To find the pressure for which the lattice parameter c of CoRuSi2 (P4/mmm) is 5.5152 Å (within 0.0040 Å), I ran a series of PBEsol calculations in GPAW. Only 0, 3, 6, 9 and 12 GPa can be used as settings.

A first run at 0 GPa results in 5.5375 Å. At this point the result was too high. It is known that pressure usually shortens the lattice parameters, so the next run used 3 GPa and gave 5.5166 Å. This is within the tolerance of the target, so I stopped the search here.